### Tuning the volume per atom of PbTe (rock salt) by share of Te replaced by S

Using GPAW and PW91, a series of runs was performed on PbTe (rock salt) to locate the share of Te replaced by S at which its volume per atom equals 31.550 Å³ within 0.400 Å³. Calculations are available only at 0, 25, 50, 75 and 100 %.

The value obtained at 100 %, the starting point, is 26.983 Å³. The value from the first run, taken at an end of the range, was too low. Since the search cannot go further in that direction, it proceeds to 75 %, where the value is 29.259 Å³. A linear estimate from the last two results places the target near 50 %, so the next run is made at 50 %, yielding 31.350 Å³. This result is close enough to the target, within the stated tolerance, and the search ends at this point.